# The density of W (bcc) as a function of strain along [110] under uniaxial stress: locating a target value

The aim here is to find the strain along [110] under uniaxial stress at which the density of W (bcc) comes to 19.142 g/cm³, within 0.009 g/cm³. Each step is an r2SCAN calculation run in GPAW. Since calculations could be done at -1.5, -1, -0.5 and 0 % only, the question must be answered among these values.

The search opens with a run at 0 %, which gives 19.118 g/cm³. Because stretching a crystal usually lowers its density and the current value is too low, the search moves to -0.5 %. The result there is 19.162 g/cm³. So the search ends without a match. Between -0.5 % and 0 % the result passes through 19.142 g/cm³, but neither setting lands within the tolerance. The nearer is -0.5 % (19.162 g/cm³). Interpolating linearly, the target would be met at about -0.27 %.